### Which of the crystals that contain zinc reaches a given basal-plane lattice thermal conductivity at 300 K

Among 10 crystals that contain zinc, the search looks for one with a basal-plane lattice thermal conductivity at 300 K of 3.30 W/(m K) (within 0.50 W/(m K)). Each candidate is calculated separately with PET-MAD-S 1.6+D3(BJ) in UPET 0.3.1.

The table below lists the mean atomic mass of each candidate, which was known before the search began.

```
candidate,mean atomic mass (u)
Zn2CdHgSe4 (R3m),94.96
MgZnSe2 (P3m1),61.91
ZnCd4Te3Se2 (R3m),105.58
CaZn2P2 (P-3m1),46.56
MgZnSeS (P3m1),50.18
MgZnO2 (P4/mmm),30.42
ZnGa2S4 (I-4),47.58
ZnTe (R-3m),96.49
NaZnAs (P4/nmm),54.43
LiZnPS4 (I-4),33.08
```

Among crystals that contain zinc, earlier results suggest that the basal-plane lattice thermal conductivity at 300 K mostly falls as the mean atomic mass rises. The search uses this to choose the next candidate.

The search starts with MgZnO2, whose basal-plane lattice thermal conductivity at 300 K turns out to be 21.11 W/(m K).

To bring the result down, the search picks a crystal with a higher mean atomic mass: ZnCd4Te3Se2 (105.58 u). It gives 3.46 W/(m K).

The search stops here, since this crystal is the one that was looked for.